To find the pressure that gives ZrHf2SiO8 (Cm) a change in volume per atom of -11.602 % (within 0.300 %), we ran a series of PET-OMat-S calculations in UPET. Only the settings 2.5, 5, 7.5 and 10 GPa can be used here, so any value in between has to be judged from these runs.

Run 1 is at 5 GPa and yields -7.219 %.

The value is above the target. With only one point we cannot tell the direction, so we try 10 GPa, which gives -11.573 %.

This is acceptably close to the target of -11.602 %, so the search is complete.